The goal was to find, among 9 crystals that contain mercury, a crystal with a bulk modulus of 67.6 GPa, give or take 0.9 GPa. Candidates were calculated one by one with Stillinger-Weber in LAMMPS 22 Jul 2025. The mean nearest-neighbour distance of the candidates had been calculated before, and the values appear in the table below.

| candidate | mean nearest-neighbour distance (Å) |
|---|---|
| CdHg2Te2Se (Imm2) | 2.720 |
| CdHg4Te4Se (R3m) | 2.746 |
| Cd3Hg2SeS4 (I-4m2) | 2.542 |
| Zn2Hg2TeSe2S (P3m1) | 2.510 |
| HgTe (wurtzite) | 2.797 |
| Hg8Se3S5 (P3m1) | 2.553 |
| Zn2CdHg2S5 (Imm2) | 2.416 |
| CdHg4S5 (P3m1) | 2.533 |
| Zn2Hg6Te6SeS (R3m) | 2.588 |

Previous calculations on crystals that contain mercury had shown a tendency for the bulk modulus to be lower when the mean nearest-neighbour distance was larger. That tendency guided which candidate came next. The search began with Zn2Hg6Te6SeS, which gave 48.4 GPa. Too low, and the search moved to a smaller mean nearest-neighbour distance, choosing Zn2CdHg2S5 (2.416 Å), which gave 72.8 GPa. That was too high, so the next candidate had a larger mean nearest-neighbour distance: Zn2Hg2TeSe2S, with 2.510 Å. It gave 67.3 GPa. With that result, the search had found its crystal after three runs.